**Matching a wanted minimum direct gap among crystals of three elements**

Among 12 crystals of three elements, one is sought whose minimum direct gap is 1.90 eV, within 0.20 eV. Each candidate is calculated in turn, using HSE06 in VASP. Before these calculations, the structures were relaxed with PBE+D3(BJ).

The table below lists the mean atomic mass of each candidate. These values are already known.

```json
[
  {"candidate": "CrWO6", "structure": "Pm", "mean atomic mass (u)": 41},
  {"candidate": "MoSeS", "structure": "P3m1", "mean atomic mass (u)": 69},
  {"candidate": "MoSeS", "structure": "P6_3mc", "mean atomic mass (u)": 69},
  {"candidate": "Mo2SeS3", "structure": "Cm", "mean atomic mass (u)": 61},
  {"candidate": "MgCdCl4", "structure": "C2/m", "mean atomic mass (u)": 46},
  {"candidate": "Bi4Te3Se3", "structure": "P2/m", "mean atomic mass (u)": 146},
  {"candidate": "HfSnF8", "structure": "P2", "mean atomic mass (u)": 45},
  {"candidate": "HfTiS4", "structure": "P2/m", "mean atomic mass (u)": 59},
  {"candidate": "SiPbP2", "structure": "R3m", "mean atomic mass (u)": 74},
  {"candidate": "AlB6N7", "structure": "Fmm2", "mean atomic mass (u)": 14},
  {"candidate": "SiGeN2", "structure": "P3m1", "mean atomic mass (u)": 32},
  {"candidate": "Bi2SeS2", "structure": "P-3m1", "mean atomic mass (u)": 112}
]
```

Among crystals of three elements, the mean atomic mass and the minimum direct gap mostly move in opposite directions. So a higher mean atomic mass points to a smaller minimum direct gap. This guides the next choice. The search begins with MoSeS (P3m1), which gives 1.64 eV. This falls short of the target. The next crystal, Mo2SeS3, has a lower mean atomic mass of 61 u. Its result is 2.02 eV. This is the crystal that was looked for. The search ends here.